Among 12 crystals of three elements, one with a minimum direct gap of 6.2 eV, within 0.2 eV, is to be found. Candidates are calculated one by one with mBJ in VASP. These calculations start from structures that had already been relaxed with PBEsol.

To guide the search, we use the mean atomic mass of each candidate, which is already available:

| candidate | mean atomic mass (u) |
|---|---|
| GaBAs2 (R3m) | 57.59 |
| Mg5ZnO6 (Cmmm) | 23.57 |
| Cd3Hg2Se5 (I-4m2) | 113.33 |
| Al3InN4 (Cm) | 31.47 |
| Mg7Se6S (Imm2) | 48.29 |
| ZrHfO4 (Cm) | 55.62 |
| SnPbS4 (I-4) | 75.69 |
| Mg4CdO5 (Immm) | 28.96 |
| Zn7Se6S (Imm2) | 68.82 |
| ScTaO4 (Cmc2_1) | 48.32 |
| Al2AsP (Pmn2_1) | 39.96 |
| SrHfO3 (I4/mcm) | 62.82 |

We can be guided by a trend seen before in crystals of three elements: those with a higher mean atomic mass mostly have a smaller minimum direct gap.

1. We start with GaBAs2. The calculation gives 0.8 eV.
2. This is too low, so we turn to a crystal with a lower mean atomic mass: Mg5ZnO6, with 23.57 u. It gives 6.1 eV.

That matches the target of 6.2 eV, and the search is complete.